SIESTA calculations with PBE+D3(BJ) guide the search. The target is a density of 4.162 g/cm³ for BaS (rock salt), within 0.009 g/cm³. We vary the biaxial strain in the (001) plane. Our data set gives results at 0, +0.8, +1.6 and +2.4 % only.

The first run, at 0 %, gives 4.329 g/cm³.

Physics points the way here: stretching a crystal usually lowers its density. With the value too high, we pick +1.6 %. The result is 4.212 g/cm³.

A straight line through the last two runs reaches the target at about +2.28 %. The nearest available setting is +2.4 %. It gives 4.157 g/cm³.

We are within the tolerance now, and the search stops after three runs.